At which pressure does the lattice parameter c of Ba2NbInO6 (P4/mmm) come to 8.338 Å, within 0.005 Å? We answer this with calculations using r2SCAN in GPAW. The settings available for the runs were 0, 1.5, 3 and 4.5 GPa, and no others.

The first run, at 0 GPa, gives 8.437 Å. The value so far is too high. Since pressure usually shortens the lattice parameters, the next setting should lie on the side that corrects this, so we try 3 GPa, which gives 8.367 Å. A straight line through the last two runs reaches the target at about 4.2 GPa. The nearest available setting is 4.5 GPa, which gives 8.336 Å. That is close enough to the target of 8.338 Å, and the search stops after three runs.

The runs discussed so far are summarised below in the order in which they were performed.

```
pressure (GPa)	c (Å)
0	8.437
3	8.367
4.5	8.336
```